## Finding a chosen volume per atom in one of the crystals that contain silicon

Search over 8 crystals that contain silicon. Target volume per atom: 10.8 Å³ within 0.5 Å³. Each candidate is a separate PW91 calculation in VASP.

Each candidate's mean atomic mass is known in advance:

| candidate | structure | mean atomic mass (u) |
|---|---|---|
| Si3GeSn2 | Cm | 65.72 |
| TiTaSi | P3m1 | 85.63 |
| Si2GeSn | P3m1 | 61.88 |
| W2MoSi6 | C222 | 70.24 |
| AlCo2Si2 | P-3m1 | 40.20 |
| CoSi2 | fluorite | 38.37 |
| ZrPdSi2 | Pmc2_1 | 63.45 |
| SiC | P3m1 | 20.05 |

Earlier results for crystals that contain silicon show a trend. Those with a higher mean atomic mass mostly have a larger volume per atom. This guides the choice of the next candidate.

CoSi2 is calculated first. It gives 12.9 Å³. That is too high. Next comes a crystal with a lower mean atomic mass: SiC, at 20.05 u. It gives 10.5 Å³. This is the crystal that was looked for. The search ends here.